### Tuning the density of Si (diamond) by share of Si replaced by Sn

This memo reports a search for the share of Si replaced by Sn at which Si (diamond) has a density of 2.3 g/cm³, to within 0.2 g/cm³. All runs use PET-MAD-S 1.6 in UPET. Only the following settings can be checked: 0, 37.5, 50, 75 and 100 %.

First, at 50 %: 4.4 g/cm³.

A second point is needed to find the direction, as the value is too high. At 0 % it is 2.3 g/cm³.

The result meets the target (2.3 g/cm³) within tolerance. Search complete.